Among 11 crystals of 5 elements, we look for one with a formation energy of -2.10 eV/atom, to within 0.10 eV/atom. Each candidate is calculated in turn, with r2SCAN in VASP. We start from known values. Earlier calculations give the following mean nearest-neighbour distances:

| candidate | structure | mean nearest-neighbour distance (Å) |
|---|---|---|
| Mg3CdSi2Ge2N8 | P1 | 1.861 |
| ZrWSn2Se4S4 | P2 | 2.526 |
| BaLaTiFeO6 | F-43m | 2.130 |
| Al2Ga2In2Sb5As | Pm | 2.634 |
| BaCaZrHfO6 | F-43m | 2.235 |
| ZnBeGeSnP4 | Aem2 | 2.298 |
| AlNi2Cu3AgSn | Pmm2 | 2.625 |
| RbKSn8P6O24 | R3 | 1.718 |
| AlGa4InAs5P | Cm | 2.438 |
| Cs2InAgCl4F2 | I4/mmm | 2.610 |
| Ga2In2SbAsP2 | Cm | 2.470 |

Earlier results for crystals of 5 elements show that those with a larger mean nearest-neighbour distance mostly have a higher formation energy. We use this to guide the choice.

We begin with AlGa4InAs5P, which gives -0.47 eV/atom. Above the target, so we choose Mg3CdSi2Ge2N8, whose mean nearest-neighbour distance of 1.861 Å is smaller, and obtain -0.92 eV/atom. Too high, so we move to a smaller mean nearest-neighbour distance and try RbKSn8P6O24 (1.718 Å), which gives -2.13 eV/atom. This is the crystal we were looking for, found after three runs.